Searching crystals of space group I4_1/amd for a wanted Fermi velocity

The task: among 12 crystals of space group I4_1/amd, find a crystal with a Fermi velocity of 2.041 ×10⁵ m/s, within 0.400 ×10⁵ m/s. VASP 6.6.1 with PBE calculates one candidate after another.

For each candidate, the volume per atom is already known from earlier calculations:

```
candidate  volume per atom (Å³)
FeCu                     11.819
CuPt                     13.996
NiCu                     11.355
CoCu                     11.411
NbAl                     16.926
Sn                       28.308
Si                       15.322
NiPt                     13.432
FeNi                     11.377
Ge                       19.436
TiAl                     16.407
PdPt                     15.400
```

Earlier results for crystals of space group I4_1/amd guide the search. In these crystals, the Fermi velocity is mostly higher when the volume per atom is larger. For PdPt, the first candidate, the calculated Fermi velocity is 2.626 ×10⁵ m/s. This is too high, so the next candidate has a smaller volume per atom: CuPt, with 13.996 Å³. It gives 2.832 ×10⁵ m/s. CuPt does not follow the rule of thumb: its result lies further from the target, so more than the volume per atom matters. A smaller volume per atom should bring the value down, so we try NiPt (13.432 Å³) and find 2.557 ×10⁵ m/s. Since the value is too high, we choose FeCu, with a smaller volume per atom of 11.819 Å³. The calculation gives 3.241 ×10⁵ m/s. The value for FeCu moves the wrong way. Clearly the volume per atom is not all that counts. Since the value is too high, we choose FeNi, with a smaller volume per atom of 11.377 Å³. The calculation gives 2.607 ×10⁵ m/s. A smaller volume per atom should bring the value down, so we try NiCu (11.355 Å³) and find 2.013 ×10⁵ m/s. This value meets the target of 2.041 ×10⁵ m/s, so the search has found its crystal.